This section seeks the biaxial strain in its plane for which NbSnTe2Se2 (single layer) attains a mean nearest-neighbour distance of 2.725 Å, allowing a deviation of 0.001 Å. The mean nearest-neighbour distance is calculated with SevenNet-l3i5 using SevenNet. Runs were possible at 0, +1.2, +2.4 and +4.8 % only, and the discussion below is confined to these settings.

Beginning at 0 %, the first run returns 2.715 Å. At +1.2 %, the calculation gives 2.719 Å. This setting was selected because the preceding value was too low and because stretching a crystal usually moves its atoms apart.

The straight line defined by the last two results crosses the target at roughly +3.0 %. The run at +2.4 %, the nearest setting, gives 2.723 Å. The previous step brought the value closer to the target without reaching it. Continuing in the same direction, a run at +4.8 % yields 2.725 Å. With this result, the target of 2.725 Å is met within the tolerance, and the search concludes after four runs.